**Selection by ionisation energy within films with (001) faces that contain sulfur**

The aim of this search is to find which of 9 films with (001) faces that contain sulfur has an ionisation energy of 5.966 eV, within 0.080 eV. The ionisation energy is calculated for one candidate at a time with PBE0@PBE in GPAW. The structures used here were relaxed beforehand with PBEsol. The band gap of each candidate is known from earlier calculations and is listed below.

```json
[
  {"candidate": "Si5S2O8(001)", "crystal structure": "–", "film": "9 Å, S at the surface", "band gap (eV)": 4.96},
  {"candidate": "ZrGeSO3(001)", "crystal structure": "–", "film": "10 Å, S at the surface", "band gap (eV)": 3.04},
  {"candidate": "HfSO(001)", "crystal structure": "P2_13", "film": "11.3 Å", "band gap (eV)": 4.02},
  {"candidate": "Na3PS4(001)", "crystal structure": "I-43m", "film": "17.3 Å", "band gap (eV)": 4.24},
  {"candidate": "Zr3S2O4(001)", "crystal structure": "–", "film": "8 Å, S at the surface", "band gap (eV)": 3.40},
  {"candidate": "RbSO2F(001)", "crystal structure": "P2_1/m", "film": "20.4 Å", "band gap (eV)": 6.44},
  {"candidate": "Ir2SbAsS2(001)", "crystal structure": "P2_1", "film": "11.8 Å", "band gap (eV)": 1.62},
  {"candidate": "BaSeS3(001)", "crystal structure": "P2_1/m", "film": "20.4 Å", "band gap (eV)": 2.62},
  {"candidate": "BiS2(001)", "crystal structure": "C2/m", "film": "13.2 Å", "band gap (eV)": 2.42}
]
```

The choice among the candidates draws on earlier results for films with (001) faces that contain sulfur, in which those with a larger band gap mostly also have a higher ionisation energy. The search started from Na3PS4(001), for which the calculated ionisation energy is 6.812 eV. As the value is too high, the search moved to a smaller band gap, taking ZrGeSO3(001) (3.04 eV). The outcome was 6.953 eV. The result for ZrGeSO3(001) moved away from the target, contrary to the rule of thumb, which indicates that band gap is not the only factor. The search continues. As the value is too high, the search moved to a smaller band gap, taking BiS2(001) (2.42 eV). The outcome was 5.655 eV. From a linear estimate through the last two points, a band gap of about 2.57 eV is expected to meet the target. BaSeS3(001), with 2.62 eV, lies closest, and it gave 5.919 eV. This crystal meets the requirement, and the search is accordingly closed.